For Lu2AsPO8 (I-4m2), the biaxial strain in the (100) plane is changed until the volume per atom is 12.095 Å³, within 0.030 Å³. All runs are done with PBEsol in VASP. Only the values -1.6, -0.8, 0, +0.8 and +1.6 % can be sampled in the calculations.

We start at 0 %. The result is 11.810 Å³. The last value was too low. It is known that stretching a crystal usually gives it more volume. This points to +1.6 % as the next setting. The run gave 12.091 Å³. This result lies close enough to the target of 12.095 Å³. The search stops after two runs.